**Choosing thickness of a film with (11-20) faces to set the ionisation energy of MgZn2P2 (P-3m1)**

Question: what thickness of a film with (11-20) faces gives MgZn2P2 (P-3m1) an ionisation energy of 4.94 eV, within 0.02 eV? The runs below use HSE06 as implemented in the unnamed code. The settings I can compute are limited to 3.9, 5.9, 7.8 and 9.8 Å.

Starting at 5.9 Å, I get 5.31 eV. The value is above the target. To find the direction, I run a second point at 9.8 Å, which gives 4.95 eV. The value is close enough to 4.94 eV, so I end the search after two runs.